The target is an effective electron mass of 0.279 mₑ, within 0.030 mₑ. There are 11 crystals that contain oxygen to choose from. Each is calculated in turn with PBEsol in GPAW. The table below shows the minimum direct gap for each candidate. The values come from earlier calculations.

```json
[
  {"candidate": "ZrHfGe2O8", "structure": "Pm", "minimum direct gap (eV)": 4.0},
  {"candidate": "AlAuO2", "structure": "P6_3/mmc", "minimum direct gap (eV)": 1.8},
  {"candidate": "Mg2Zn2OF6", "structure": "Pmmn", "minimum direct gap (eV)": 3.7},
  {"candidate": "NaPb2BiO6", "structure": "P4mm", "minimum direct gap (eV)": 0.8},
  {"candidate": "MgTiO3", "structure": "Cm", "minimum direct gap (eV)": 2.6},
  {"candidate": "HfGeN2O", "structure": "Cc", "minimum direct gap (eV)": 3.4},
  {"candidate": "Y3TaO7", "structure": "C222_1", "minimum direct gap (eV)": 3.8},
  {"candidate": "BaO", "structure": "NiAs type", "minimum direct gap (eV)": 2.4},
  {"candidate": "ScAgO2", "structure": "R3m", "minimum direct gap (eV)": 1.9},
  {"candidate": "SnSiO4", "structure": "P321", "minimum direct gap (eV)": 2.3},
  {"candidate": "Ba3Zr2TiO9", "structure": "P4/mmm", "minimum direct gap (eV)": 2.0}
]
```

We choose candidates using a trend in earlier results for crystals that contain oxygen. In these, the effective electron mass is mostly larger when the minimum direct gap is larger.

MgTiO3 is the first candidate. It gives 2.830 mₑ.

The value exceeds the target. NaPb2BiO6, whose minimum direct gap is smaller at 0.8 eV, is calculated next. It gives 0.295 mₑ.

This crystal is the one we looked for. The search ends here.